For NbAlO4 (C2/m), we search for the strain along [100] under uniaxial stress that gives a uniaxial stress of -4.39 GPa within 0.40 GPa, using MACE-MPA-0 in MACE. A run is possible at -2.4, -1.2, +1.2 and +2.4 %, and at no setting in between or beyond.

Starting at +2.4 %, the calculation gives 4.07 GPa. The current value is too high, and more stretching needs more tensile stress. The search therefore continues with -1.2 %, where it finds -2.17 GPa.

Drawing a straight line through the last two results, we expect the target at about -2.5 %. The run at -2.4 %, the nearest option, yields -4.43 GPa. This value falls within the tolerance of the target, so the search ends here after three runs.